Target density for HfTi2NbN4 (Pmm2): search over pressure

Calculations with PBE in VASP 6.6.1 are used to determine the pressure at which the density of HfTi2NbN4 (Pmm2) equals 8.405 g/cm³, within 0.009 g/cm³. Runs can be performed at 0, 1.5, 3, 4.5 and 6 GPa, and at no other setting.

At 0 GPa, the first run yields 8.385 g/cm³.

It is known that pressure raises the density. As the value was too low, the search moved to 1.5 GPa, and the result was 8.431 g/cm³.

The search ends without a match. The settings 0 GPa and 1.5 GPa are adjacent, and their results bracket the target of 8.405 g/cm³, yet both fall outside the tolerance. The closest result, 8.385 g/cm³, belongs to 0 GPa. A straight line between the two results meets the target at approximately 0.7 GPa.